Selection of a crystal with a required density from crystals of two elements

The question addressed here is which of 11 crystals of two elements reaches a density of 5.153 g/cm³, with a tolerance of 0.200 g/cm³. It is answered by calculating the density with PET-OMat-S+D3(BJ) in UPET, candidate by candidate.

The mean atomic mass of each candidate is already known and is listed below.

```
candidate,structure,mean atomic mass (u)
SnC,P6_3mc,65.4
HgO,C2/c,108.3
TiO2,rutile,26.6
BaCl2,Pnma,69.4
GaO,Immm,42.9
AlN,R3m,20.5
BaO,rock salt,76.7
SnF4,P2/c,38.9
ZnF2,Pbcn,34.5
WS2,R3m,82.7
SbI3,P-31m,125.6
```

In earlier results for crystals of two elements, those with a higher mean atomic mass have, for the most part, a higher density. The selection of candidates takes this into account.

For the first candidate, AlN, the calculation yields 3.264 g/cm³.

This lies below the target. With its higher mean atomic mass of 42.9 u, GaO is calculated next and gives 5.190 g/cm³.

This is close enough to the target of 5.153 g/cm³, and the search concludes with this crystal after two runs.